The Fermi velocity across crystals that contain tungsten: finding a match

Our goal is a crystal with a Fermi velocity of 7.3 ×10⁵ m/s, within 0.2 ×10⁵ m/s, among 15 crystals that contain tungsten. With LDA (VWN) in FLEUR, we calculate one candidate at a time until we find one. Before these calculations, all structures were relaxed with a different method, PBE. To guide the choice, the table below lists the mean atomic mass of each candidate, which is already known.

```
candidate  structure  mean atomic mass (u)
WMoN2           P3m1                    77
NbW             Cmmm                   138
TiAlWMo        F-43m                    89
WMoSiN          Pmm2                    80
HfPdWSi         Pmmm                   124
WSi2        fluorite                    80
NbW             R-3m                   138
WMoN2           Pmm2                    77
HfWN2          P-6m2                    98
WMo             Cmmm                   140
CrWN2           P3m1                    66
TaW2           P-3m1                   183
TaWSiN          Pmm2                   102
CrWSiN          Pmm2                    69
WGe2          I4/mmm                   110
```

Among crystals that contain tungsten, earlier results show that the Fermi velocity is mostly higher when the mean atomic mass is higher, which gives us a sensible order in which to test the candidates.

1. Our first choice is CrWN2. Its Fermi velocity is 2.6 ×10⁵ m/s.
2. That falls short of the target, so we move to WMo, which has a higher mean atomic mass of 140 u. The calculation gives 7.6 ×10⁵ m/s.
3. Too high. A crystal with a lower mean atomic mass should bring us closer, so we try NbW (Cmmm) with 138 u, which gives 7.4 ×10⁵ m/s.

This is the crystal we wanted, found after three runs.